Target: a minimum direct gap of 3.199 eV (within 0.100 eV) among 11 crystals that contain tin. Candidates are calculated one at a time with mBJ using VASP. The geometries were relaxed with r2SCAN prior to these calculations. Each candidate with its known mean atomic mass:

```
candidate           structure  mean atomic mass (u)
SrSnO3       cubic perovskite                    51
BaSr2Sn3O9             P4/mmm                    54
Ge6Sn2TeSe7                Pm                    85
Ba3HfSn2O9             P4/mmm                    65
HfGe2SnO8                 I-4                    48
HgSnH2O4               Pmc2_1                    48
CdGe2SnO7                  C2                    44
SrSnO3                 P6_3mc                    51
WSnO5                      C2                    55
ZrHf2SnSe8              I-42m                   100
SnPb4S5                  Immm                   111
```

In earlier results for crystals that contain tin, those whose mean atomic mass is higher mostly have a smaller minimum direct gap. The selection follows this rule, restricted to crystals that contain tin.

1. The search begins with SrSnO3 (cubic perovskite), whose minimum direct gap comes out at 3.565 eV.
2. The next candidate, BaSr2Sn3O9, has a higher mean atomic mass of 54 u and gives 3.230 eV.

This matches the target of 3.199 eV within the tolerance, so the crystal is the one looked for.